### Matching a wanted surface energy among films with (11-20) faces

We look among 14 films with (11-20) faces for a surface energy of 1.557 J/m², within 0.090 J/m². The surface energy is computed for a single candidate at a time, using PET-MAD-S 1.6 in UPET.

Past calculations have worked out the mean nearest-neighbour distance for each of these crystals. The table below collects them.

<table>
<tr><th>candidate</th><th>crystal structure</th><th>film</th><th>mean nearest-neighbour distance (Å)</th></tr>
<tr><td>LuYSe2F2(11-20)</td><td>R-3m</td><td>8.1 Å</td><td>2.44</td></tr>
<tr><td>ScGaN2(11-20)</td><td>P3m1</td><td>5.0 Å</td><td>1.93</td></tr>
<tr><td>Zn3BeSeS3(11-20)</td><td>R3m</td><td>9.4 Å</td><td>2.22</td></tr>
<tr><td>Al2AsP(11-20)</td><td>P3m1</td><td>11.8 Å</td><td>2.37</td></tr>
<tr><td>ZnGeN2(11-20)</td><td>R3m</td><td>6.4 Å</td><td>1.83</td></tr>
<tr><td>Al2Ga2InSb5(11-20)</td><td>R3m</td><td>4.4 Å</td><td>2.63</td></tr>
<tr><td>YBiO3(11-20)</td><td>P3m1</td><td>5.6 Å</td><td>2.14</td></tr>
<tr><td>TaC(11-20)</td><td>P6_3/mmc</td><td>5.6 Å</td><td>2.09</td></tr>
<tr><td>Al3Ga2SbAs4(11-20)</td><td>R3m</td><td>4.1 Å</td><td>2.42</td></tr>
<tr><td>Sc3InN4(11-20)</td><td>R-3m</td><td>4.9 Å</td><td>2.15</td></tr>
<tr><td>TiNb2MoN4(11-20)</td><td>P-6m2</td><td>7.3 Å</td><td>2.09</td></tr>
<tr><td>Ga3InSb2As2(11-20)</td><td>P3m1</td><td>4.3 Å</td><td>2.49</td></tr>
<tr><td>SiGe2Pb(11-20)</td><td>R3m</td><td>6.2 Å</td><td>2.50</td></tr>
<tr><td>CdAg(11-20)</td><td>WC type</td><td>10.5 Å</td><td>2.86</td></tr>
</table>

Earlier results for films with (11-20) faces show a pattern. Those with a larger mean nearest-neighbour distance mostly have a lower surface energy. This guides the choice of the next candidate.

1. The search begins with Ga3InSb2As2(11-20). The calculation gives 0.385 J/m².
2. That is too low. So the next crystal should have a smaller mean nearest-neighbour distance. We pick YBiO3(11-20), with 2.14 Å. It gives 0.792 J/m².
3. The result is below the target. We turn to a crystal with a smaller mean nearest-neighbour distance: ScGaN2(11-20), at 1.93 Å. Its result is 1.619 J/m².

The result is within the tolerance of the target value. This crystal is the answer.